## Searching crystals that contain carbon for a chosen elastic constant C13

The task is to find, among 9 crystals that contain carbon, one with an elastic constant C13 of 57.02 GPa, give or take 3.00 GPa. Each candidate is calculated in turn with PBE in the unnamed plane-wave code.

Earlier calculations already give the volume per atom of each candidate. The table below lists them.

| candidate | volume per atom (Å³) |
|---|---|
| Ta2SiC (P4/mmm) | 14.148 |
| Ga2CO (P3m1) | 12.797 |
| TaSiC2 (P-4m2) | 12.497 |
| ScTl3C3 (P6_3/mmc) | 17.650 |
| MoSiC2 (P3m1) | 11.733 |
| TiNbAlC (P6_3mc) | 14.276 |
| GeC (R-3m) | 12.624 |
| Si3SnC2 (P3m1) | 16.043 |
| TiZnCS (R3m) | 16.836 |

For crystals that contain carbon, the volume per atom and the elastic constant C13 tend to move in opposite directions. Earlier results show that a larger volume per atom mostly means a lower elastic constant C13. The search follows that hint. Starting with Ga2CO, we get 68.34 GPa. That is too high, so the next candidate should have a larger volume per atom. The choice is Ta2SiC, whose volume per atom is 14.148 Å³. It gives 79.90 GPa. The result for Ta2SiC moved away from the target, against the rule of thumb. So the volume per atom is not all that counts. The search goes on. The next candidate, Si3SnC2, was chosen for its larger volume per atom of 16.043 Å³, because the previous value was too high. It gave 56.63 GPa. That result is close enough to the target of 57.02 GPa. The search ends with this crystal.